I want the pressure at which Fe2CoO4 (spinel) has a volume per atom of 10.58 Å³, to within 0.02 Å³. To find it, I run r2SCAN calculations in VASP. I can only carry out calculations at 0, 1.5, 3 and 6 GPa and at no other setting.

My first calculation is at 0 GPa, and the result is 10.74 Å³. The result is too high. I know that pressure lowers the volume per atom, so the next setting is 3 GPa. It gives 10.58 Å³. The result lies within the tolerance, and I end the search.